Among 10 crystals of space group P-4m2, one with a band gap of 0.694 eV within 0.070 eV is the goal. We compute the band gap candidate by candidate with LDA in SIESTA. The crystal structures rest on a relaxation with PBE, carried out before the present calculations.

For every candidate, the mean atomic mass is available beforehand and appears in the table below.

| candidate | mean atomic mass (u) |
|---|---|
| Cd2AgAuSb2 | 128.9 |
| VCo2MoSi2 | 53.5 |
| Mg3MnTe4 | 79.8 |
| InAlSb2 | 96.3 |
| Al2Ga3InN6 | 38.5 |
| HfTi2NbO8 | 41.3 |
| HfNbSn2O8 | 53.1 |
| ZrTiO4 | 33.8 |
| ScNbO4 | 33.6 |
| TiGeO4 | 30.7 |

Earlier results indicate that, within crystals of space group P-4m2, the band gap is mostly smaller where the mean atomic mass is higher. This trend guides the selection.

1. A calculation for TiGeO4, the first candidate, yields 1.725 eV.
2. The value lies above the target, and Mg3MnTe4, with a higher mean atomic mass of 79.8 u, comes next. The calculation yields 1.664 eV.
3. Since the value is too high, the search moves to Cd2AgAuSb2, whose mean atomic mass is higher at 128.9 u. Its result is 0.000 eV.
4. To raise the result, the next candidate is InAlSb2, whose mean atomic mass of 96.3 u is lower. It gives 0.157 eV.

The search finds no crystal that meets the target. Its rule and the data collected so far limit the mean atomic mass of the wanted crystal to the range from 79.8 u to 96.3 u, but the list of untried candidates contains none in that range. InAlSb2 gives the nearest value, 0.157 eV.